TaP (NiAs type): finding the pressure that gives a chosen maximum zone-centre phonon frequency without LO shift

Which pressure brings the maximum zone-centre phonon frequency without LO shift of TaP (NiAs type) to 425.2 cm⁻¹, within 1.0 cm⁻¹? Calculations with PBE, carried out in VASP 6.6.1, settle this. Runs are possible at 0, 2.5, 5 and 7.5 GPa and at no other setting.

A first calculation at 0 GPa gives 413.7 cm⁻¹. With the first run at the edge of the range and its value too low, one side of the range is closed. The next run is at 5 GPa. Its value is 428.7 cm⁻¹. The runs at 0 GPa and 5 GPa lie on either side of the target. We therefore calculate at 2.5 GPa, obtaining 421.4 cm⁻¹. Between the neighbouring settings 2.5 GPa and 5 GPa, the result passes the target of 425.2 cm⁻¹. Neither setting comes within the tolerance. The closest value belongs to 5 GPa and is 428.7 cm⁻¹. An estimate by straight-line interpolation gives about 3.8 GPa for the target.

For reference, the next table records every run in this section. The rows follow the order in which the runs were made.

| pressure (GPa) | max. phonon at Γ, no LO shift (cm⁻¹) |
|---|---|
| 0 | 413.7 |
| 5 | 428.7 |
| 2.5 | 421.4 |